Using UPET with PET-OMAD-S+D3(BJ), Young's modulus is calculated candidate by candidate to find which of 14 crystals that contain aluminium reaches 63.5 GPa within 10.0 GPa. Earlier calculations give the mean nearest-neighbour distance of each candidate, as listed below.

| candidate | mean nearest-neighbour distance (Å) |
|---|---|
| Sc2AlInN4 (C2/m) | 2.14 |
| AlGaInAs3 (Imm2) | 2.47 |
| YSc2AlN4 (Cmme) | 2.18 |
| Al5InP6 (P3m1) | 2.36 |
| Al4GaInN6 (R3) | 1.91 |
| Al4SbAs3 (R3m) | 2.46 |
| Sc4AlInN6 (C2/m) | 2.16 |
| Al3GaAs2P2 (Pm) | 2.36 |
| Al4Se3S (P3m1) | 2.40 |
| AlGaIn4N6 (Pm) | 2.02 |
| AlGa3SbAs3 (Amm2) | 2.45 |
| AlIn3P4 (P-4m2) | 2.46 |
| Al3GaIn2Sb2As4 (C2) | 2.51 |
| MgZn5Al4N8 (C2) | 1.90 |

Guided by earlier results for crystals that contain aluminium, in which a larger mean nearest-neighbour distance mostly accompanies a lower Young's modulus, the search picks candidates accordingly. The calculation for MgZn5Al4N8 comes first and returns 86.5 GPa. Next is Al4GaInN6, whose mean nearest-neighbour distance of 1.91 Å is larger. Its result is 243.6 GPa. The result for Al4GaInN6 moved away from the target, against the rule of thumb, so mean nearest-neighbour distance is not the only factor. The search continues. A larger mean nearest-neighbour distance is needed, and YSc2AlN4 (2.18 Å) is calculated next, returning 367.0 GPa. With YSc2AlN4, the rule of thumb based on mean nearest-neighbour distance fails, and the result moves away from the target. The search continues. Since the value is too high, Al3GaIn2Sb2As4 is tried next, having a larger mean nearest-neighbour distance of 2.51 Å. It yields 68.1 GPa. The result matches the target of 63.5 GPa, so this crystal is the one sought.